### Which share of As replaced by P puts the band gap of Ga3CuAs2Te2 (P-4m2) where we want it

To find the share of As replaced by P that brings the band gap of Ga3CuAs2Te2 (P-4m2) to 0.90 eV (within 0.01 eV), I ran a series of HSE06 calculations with VASP 6.6.1. Only the following settings are available for the runs: 0, 25, 50, 75 and 100 %.

Starting at 100 %, the run gives 1.18 eV.

Too high on the first try, and that try was already at one end of the range. So the remaining candidates all lie on one side, and the next run uses 50 %, giving 1.09 eV.

The last step helped but fell short, so the next run goes further, to 25 %. The result is 0.98 eV.

From the last two results, a straight line hits the target at roughly 7 %. The nearest setting, 0 %, gives 0.90 eV.

That meets the target within the tolerance, and the search ends here.